A search by density of states near the Fermi level among crystals that contain ruthenium

Question: which of 12 crystals that contain ruthenium has a density of states near the Fermi level of 0.4 states/eV per atom, within 0.1 states/eV per atom? The density of states near the Fermi level is calculated with PBE in Quantum ESPRESSO 7.5, one candidate at a time. The geometries come from an earlier relaxation with PBEsol. For each candidate the mean atomic mass is available in advance:

| candidate | structure | mean atomic mass (u) |
|---|---|---|
| Ti2CuRu | P4/mmm | 65.1 |
| Al2RhRu | P4/mmm | 64.5 |
| NiCuIrRu | F-43m | 103.9 |
| Cu3Ru5 | Im-3m | 87.0 |
| Ru2O3 | R-3c | 50.0 |
| NiRuSi4 | R-3m | 45.4 |
| Ti2Ta2NbRu5 | P4/mmm | 105.6 |
| Ti2RuMo | P4/mmm | 73.2 |
| AgRu3 | Cmmm | 102.8 |
| TaVRu2 | P4/mmm | 108.5 |
| PtRu3 | R-3m | 124.6 |
| Co2Ir2Ru | I4/mmm | 120.7 |

Earlier data on crystals that contain ruthenium help here. Those with a higher mean atomic mass tend to have a higher density of states near the Fermi level. So the mean atomic mass points to the next candidate. The first candidate is Cu3Ru5. Its density of states near the Fermi level comes out at 1.4 states/eV per atom. Too high. Next comes a crystal with a lower mean atomic mass, NiRuSi4 (45.4 u). Result: 0.3 states/eV per atom. This is the crystal that was sought.